**Finding the pressure that gives Ag4AsF (R-3m) the wanted mean nearest-neighbour distance**

We look for the pressure at which Ag4AsF (R-3m) has a mean nearest-neighbour distance of 2.4656 Å, within 0.0030 Å, and run PBE+D3(BJ) calculations in CP2K to find it. We can run the calculations only at 0, 2.5, 5 and 10 GPa.

Starting at 5 GPa, we obtain 2.4567 Å. So far the result is too low. We know that pressure usually brings the atoms closer together, so the next run uses 0 GPa and gives 2.4923 Å. The runs at 0 GPa and 5 GPa enclose the target, so we pick 2.5 GPa between them and obtain 2.4733 Å. We find no setting that hits 2.4656 Å. The results for 2.5 GPa and 5 GPa sit on either side of it, both outside the tolerance. Of the two, 2.5 GPa is closer, with 2.4733 Å. A straight line through both results crosses 2.4656 Å near 3.7 GPa.

The table below lists every run described above, in the order we made them.

```
pressure (GPa)	mean nearest-neighbour distance (Å)
5	2.4567
0	2.4923
2.5	2.4733
```